To find a density of 9.87 g/cm³, within 0.30 g/cm³, among 15 crystals that contain chromium, we evaluate the candidates one at a time with PET-OMat-S in UPET 0.3.1.

For every candidate, the mean atomic mass is available beforehand and appears in the table below.

```
candidate,mean atomic mass (u)
VMn4Cr2W (R-3m),70
Zr2HfCrF12 (R-3m),40
CrAl (P4/nmm),39
Cr2HgS4 (spinel),62
CrAl3O6 (R3),23
CrNiTe2 (P-3m1),91
Ti4Cr2CN (P-3m1),40
VCrN2 (Pmm2),33
CrW2O9 (P4/mmm),47
TaCrN2 (R-3m),65
VCr4N5 (R-3m),33
NaCrSeS (R3m),47
CrF2 (P4_2/mnm),30
TaCrMo2N4 (P-6m2),60
Nb2CrSi6 (C222),45
```

The search draws on a trend among crystals that contain chromium: in earlier results, those with a higher mean atomic mass mostly show a higher density.

First in line is CrF2, with a calculated density of 3.71 g/cm³.

The result falls short of the target. We turn to a crystal with a higher mean atomic mass, VMn4Cr2W with 70 u, and obtain 9.72 g/cm³.

This meets the target of 9.87 g/cm³, so this crystal is the one sought.